Finding the biaxial strain in the (11-20) plane that gives Zn2Cd3Se5 (R3m) a chosen mean nearest-neighbour distance

This section searches for the biaxial strain in the (11-20) plane that brings the mean nearest-neighbour distance of Zn2Cd3Se5 (R3m) to 2.5304 Å, to within 0.0007 Å, using PBEsol calculations in VASP 6.6.1. The choice is limited to 0, +0.5, +1 and +1.5 %, since these are the only settings at which runs can be made.

The first run, at +1 %, gives 2.5391 Å. It is known that stretching a crystal usually moves its atoms apart. As the value obtained so far is too high, the search moves to +0.5 %, and the result there is 2.5345 Å. A straight line through the last two runs reaches the target at about +0.05 %. The nearest available setting is 0 %, which gives 2.5301 Å. This is within the tolerance of the target, so the search ends after three runs.